Which of these 10 films that contain carbon has an electron affinity of 2.456 eV, within 0.100 eV? We calculate the electron affinity one candidate at a time, using PBE+D3(BJ) in VASP. The crystal structures were relaxed beforehand with PBEsol. The table lists the band gap for each candidate, from earlier calculations.

| candidate | crystal structure | film | band gap (eV) |
|---|---|---|---|
| CO2(0001) | P3_121 | 6.1 Å | 5.106 |
| KC(100) | Immm | 9.3 Å | 2.820 |
| Si3SnC4(11-20) | P3m1 | 8.0 Å | 0.552 |
| SiC(10-10) | P6_3mc | 10.7 Å, H-capped | 2.569 |
| Al4C3(11-20) | R-3m | 5.0 Å | 0.265 |
| Si2GeC(100) | Pmn2_1 | 8.5 Å | 0.338 |
| SnGeSiC(11-20) | P3m1 | 3.7 Å | 0.748 |
| SnC(11-20) | wurtzite | 5.3 Å, H-capped | 3.013 |
| GeSn2C(11-20) | R3m | 7.8 Å | 0.168 |
| LiC(010) | Immm | 7.2 Å | 2.604 |

Earlier results for films that contain carbon show that a larger band gap mostly goes with a smaller electron affinity. This guides the choice.

The first run is on SnGeSiC(11-20). It gives 4.006 eV. Too high, so we look for a larger band gap. KC(100) has 2.820 eV. It gives 0.937 eV. Too low, so we look for a smaller band gap. SiC(10-10) has 2.569 eV. It gives 2.434 eV. Result accepted: SiC(10-10), with 2.434 eV. Total: three runs.